The task is to find the biaxial strain in the (100) plane at which the strain normal to the plane of NaLiMg2F6 (Amm2) reaches −0.419 %, within 0.080 %. This is answered by calculations with PBEsol in VASP 6.6.1. The settings for which runs can be made are limited to -2, -1, +1 and +2 %. Values between or beyond these cannot be calculated.

A first run is made at −1 %. It gives 0.454 %. The result so far is too high, and since a crystal that is stretched in a plane usually gets thinner across it, the setting +1 % is the appropriate next step. It gives −0.402 %. The result agrees with the target of −0.419 % within the tolerance, so the search is complete after two runs.